Setting the minimum direct gap of ZnO (wurtzite) by pressure

For ZnO (wurtzite), the pressure is varied until the minimum direct gap lies within 0.01 eV of 0.93 eV. The minimum direct gap at each setting is calculated with PBE in FLEUR. All calculations used structures relaxed beforehand with PBEsol. Runs are available only at 0, 4, 8 and 12 GPa.

At 0 GPa, the starting point, the result is 0.82 eV.
The first result, obtained at the outermost setting, is under the target. All remaining settings therefore lie in one direction, and the next run, with 8 GPa, gives 0.90 eV.
From the last two runs, a straight line places the target at roughly 11.0 GPa, so the nearest available setting, 12 GPa, is run next and gives 0.93 eV.
The value falls inside the tolerance, and the search ends here.